## Worked exercise: finding the biaxial strain in the (001) plane that gives CoPt3Si3Ge (Pm) a chosen density

Our target is a density of 11.63 g/cm³ for CoPt3Si3Ge (Pm), with a tolerance of 0.01 g/cm³. The quantity to vary is the biaxial strain in the (001) plane. Calculations are done with r2SCAN in VASP 6.6.1. Only the settings -1.5, -1, -0.5 and 0 % are available for the calculations.

Start with a run at 0 %. This gives 11.49 g/cm³. Physics helps here: stretching a crystal usually lowers its density. The current value is too low. So we move to -0.5 %. Its result is 11.55 g/cm³. A straight line through the last two runs reaches the target at about -1.17 %. The nearest available setting is -1 %. It gives 11.61 g/cm³. We keep going in the same direction, to -1.5 %. The value there is 11.67 g/cm³. We cannot hit 11.63 g/cm³ with any available setting. The two neighbours -1.5 % and -1 % bracket it, but both fall outside the tolerance. The closer one is -1 %, which gives 11.61 g/cm³. By linear interpolation, the target corresponds to about -1.17 %.